Finding the strain along [100] under uniaxial stress that gives W2MoSi6 (C222) a chosen uniaxial stress

We look for the strain along [100] under uniaxial stress at which the uniaxial stress of W2MoSi6 (C222) reaches −2.888 GPa, within 0.600 GPa, using PBEsol in VASP 6.6.1. We can run at -1.5, -0.75, +0.75 and +1.5 % only.

The first run, at +1.5 %, gives 5.691 GPa.

The value so far is too high. Since more stretching needs more tensile stress, the next run uses −0.75 %, which gives −3.112 GPa.

That is close enough to the target of −2.888 GPa, and the search stops here.

For exactly −2.888 GPa, interpolation between runs suggests about −0.693 %.